In this exercise, the ionisation energy of 9 films with (100) faces is calculated candidate by candidate with PBEsol in VASP 6.6.1, until one is found at 5.350 eV within 0.100 eV. Earlier work has established the band gap of all candidates. The values are as follows.

| candidate | crystal structure | film | band gap (eV) |
|---|---|---|---|
| In5SbAs4(100) | I-4m2 | 6.6 Å | 0.2 |
| Al2GaP2N(100) | Imm2 | 3.6 Å | 1.2 |
| RbO(100) | Immm | 4.2 Å | 1.0 |
| CaLi2SiO4(100) | I-42m | 10.1 Å | 3.9 |
| AlIn2SbP2(100) | Imm2 | 10.5 Å | 0.6 |
| Sc3Al2N5(100) | C2/m | 17.6 Å | 0.8 |
| ZrGeO4(100) | Cmmm | 6.5 Å | 1.7 |
| LiBeAs(100) | P4/nmm | 3.7 Å | 1.4 |
| NbPO5(100) | P4/nmm | 16.1 Å | 2.4 |

Since earlier results for films with (100) faces show that a larger band gap mostly accompanies a higher ionisation energy, we let the band gap guide the choice.

1. The search starts at RbO(100), whose calculated ionisation energy is 1.877 eV.
2. The result falls short of the target. We therefore turn to NbPO5(100), whose band gap is larger at 2.4 eV, and obtain 7.659 eV.
3. From a linear estimate based on the last two results, the target should lie at a band gap of about 1.8 eV. The nearest candidate left is ZrGeO4(100) (1.7 eV), which gives 7.960 eV.
4. For ZrGeO4(100), the value moved away from the target rather than toward it. The band gap is therefore not the only factor, and the search goes on. As the result is too high, we proceed to Al2GaP2N(100), whose band gap of 1.2 eV is smaller. The calculation gives 5.393 eV.

This crystal is therefore the one sought, and the search ends here.